This search concerns 12 crystals of space group Pm, of which one with a density within 0.2 g/cm³ of 7.7 g/cm³ is to be found. Each candidate is evaluated separately in VASP 6.6.1 with PBEsol. Known values of the mean atomic mass for all candidates are given in the following table.

| candidate | mean atomic mass (u) |
|---|---|
| Mg2GeSnO6 | 33.6 |
| Ni4Pt4Si5Ge3 | 85.8 |
| Si5Ge11 | 58.7 |
| Mg2ZnNiO4 | 29.6 |
| La3In4BiO12 | 63.8 |
| TiCo4Ni3Si4 | 47.7 |
| NaLiLa2Sn4O12 | 48.7 |
| Co6NiRu | 64.2 |
| TaWTe3Se | 137.8 |
| Mg3Cd5O8 | 47.7 |
| MgCdCu2O4 | 41.0 |
| Cd5TeSe3S | 95.9 |

In earlier results for crystals of space group Pm, the mean atomic mass and the density mostly rise together: a higher mean atomic mass goes with a higher density. This trend is used in selecting the next candidate.

Starting with Co6NiRu, a value of 9.9 g/cm³ was obtained. To bring the value down, the search moved to a lower mean atomic mass: Mg2GeSnO6, with 33.6 u, gave 4.9 g/cm³. A linear estimate from the last two points places the target near a mean atomic mass of 50.7 u. The closest remaining candidate is NaLiLa2Sn4O12, at 48.7 u, which yielded 6.3 g/cm³. Joining the last two results by a straight line, the target corresponds to a mean atomic mass of approximately 63.8 u. The calculation for La3In4BiO12, the nearest remaining candidate at 63.8 u, gave 7.6 g/cm³. This is within the tolerance of the target, so this crystal is the one sought, and the search was ended after four runs.